The Drude plasma energy of crystals that contain tantalum and the search for a prescribed value

A Drude plasma energy of 3.541 eV, within 0.200 eV, is to be found among 12 crystals that contain tantalum. Calculations with PBEsol in VASP are carried out for one candidate at a time.

Earlier calculations provide the Fermi velocity for every candidate. These values are collected in the following table.

```
candidate  structure  mean Fermi velocity (×10⁵ m/s)
TaW        CsCl type                            7.14
TaNbC2         P-4m2                            6.06
TaNi2         I4/mmm                            4.17
Ta3Mo         P4/mmm                            5.48
TaVC2           R-3m                            4.94
TaSiGe2         R-3m                            6.00
TaVSi2         P-6m2                            2.83
TaAl2Rh       P4/mmm                            4.97
TaW3          P4/mmm                            7.73
TiTa3           Cmmm                            3.47
TaWSi           P3m1                            4.89
TaVN            P3m1                            4.73
```

For crystals that contain tantalum, a higher Fermi velocity has mostly been found to go with a higher Drude plasma energy in earlier results, and the choice of the next candidate is guided accordingly.

The first candidate is TaNbC2, for which a Drude plasma energy of 5.651 eV is obtained.

The value is too high. The next candidate is therefore TaNi2, whose Fermi velocity is lower, at 4.17 ×10⁵ m/s, and for which 4.244 eV is obtained.

A linear estimate from the last two results puts the target at a Fermi velocity of about 3.23 ×10⁵ m/s. The closest remaining candidate is TiTa3 (3.47 ×10⁵ m/s), for which 6.569 eV is obtained.

The result obtained for TiTa3 does not follow the expected trend and moves away from the target. Hence the Fermi velocity is not all that counts, and additional candidates are calculated. To lower the result, a crystal with a lower Fermi velocity is required, and TaVSi2, with 2.83 ×10⁵ m/s, is selected. It gives 3.570 eV.

This crystal is therefore the one that was sought, and the search ends.